# Zr2HfTaSi4 (Pmmm): pressure required for a specified mean nearest-neighbour distance

This search looks for the pressure that brings the mean nearest-neighbour distance of Zr2HfTaSi4 (Pmmm) to 2.656 Å, to within 0.001 Å, using PBEsol calculations in VASP 6.6.1. Runs are available only at the following settings: 0, 1.5, 3 and 4.5 GPa.

The search starts at 0 GPa, where the result is 2.666 Å.

It is known that pressure usually brings the atoms closer together. As the value so far is too high, 3 GPa is the appropriate next setting. It yields 2.656 Å. With this result inside the tolerance, the workflow finishes after two runs.